Picking a crystal by maximum atomic spin moment from among crystals that contain iron

Let's find a crystal among 9 crystals that contain iron whose maximum atomic spin moment is 4.07 μB, within 0.03 μB. We run VASP 6.6.1 with LAK on one candidate at a time. The geometry of each crystal comes from an earlier relaxation with PBEsol. We start from what earlier calculations tell us about the density of states near the Fermi level of each candidate:

| candidate | DOS within 0.2 eV of the Fermi level (states/eV per atom) |
|---|---|
| Ba2NbFeO6 (P4/mmm) | 0.09 |
| MgFeO2 (P4/mmm) | 0.22 |
| Fe4Co3Ni (P4/mmm) | 0.66 |
| MnFe2Si (Heusler) | 0.92 |
| MnFe3NiPt (Pm) | 0.62 |
| Fe2CoNi2Pd3 (Amm2) | 0.43 |
| Sr2FeCoO6 (P4/mmm) | 0.28 |
| Sr2CrFeSe6 (Fm-3m) | 0.53 |
| FeCo2Ni (P3m1) | 0.48 |

For crystals that contain iron, earlier results suggest that a higher density of states near the Fermi level mostly goes with a smaller maximum atomic spin moment. That tells us which candidate to try.

1. The first candidate is MnFe2Si, which gives 2.35 μB.
2. With the value below the target, Ba2NbFeO6 is tried next for its lower density of states near the Fermi level of 0.09 states/eV per atom. The result is 4.09 μB.

This result is close enough to 4.07 μB, which makes it the crystal we were after.